The aim is to find the pressure at which the volume per atom of CoSi2 (fluorite) reaches 12.367 Å³, within 0.020 Å³. Calculations with r2SCAN in GPAW are used to answer this. Runs can be carried out at 0, 1.5, 3, 4.5 and 6 GPa, and at no other settings.

The search begins at 0 GPa, where the result is 12.627 Å³. As the result is too high and pressure lowers the volume per atom, the search moves to 3 GPa. That run gives 12.443 Å³.

From a straight line through the latest two points, the target is expected at about 4.2 GPa. The next run therefore uses 4.5 GPa, the closest available setting, and yields 12.355 Å³. That value is acceptable, and the search is complete.